The question is at which share of Si replaced by Sb the lattice parameter a of Si4C (I-4m2) reaches 3.5696 Å, within 0.0090 Å. Calculations with PET-OMAD-S in UPET 0.3.1 answer it. Runs are available only at 0, 2.5, 6.25 and 12.5 %.

The search starts at 6.25 %. The result is 3.5516 Å. The value falls short of the target. With only one run the direction is unclear. At 12.5 %, the second run gives 3.5945 Å. No available setting reaches 3.5696 Å within the tolerance. The bracketing neighbours are 6.25 % and 12.5 %. The closest result is 3.5516 Å, from 6.25 %. A straight line through both results crosses the target at roughly 8.9 %.